## The ionisation energy of YScAlN3 (P3m1) as a function of thickness of a film with (11-20) faces

This search seeks the thickness of a film with (11-20) faces for which YScAlN3 (P3m1) has an ionisation energy of 3.469 eV, with a tolerance of 0.001 eV. Each run is an LDA calculation performed in CP2K. Structural relaxation was carried out beforehand with a different method, PBEsol. Calculations are available only at the following settings: 4.8, 6.4, 8 and 9.5 Å.

The first run, at 8 Å, gives 3.472 eV.

The value is too high. Since one run alone does not indicate the direction, a further calculation is performed at 9.5 Å. It yields 3.469 eV.

The target of 3.469 eV is thereby met within the tolerance, and the search stops here.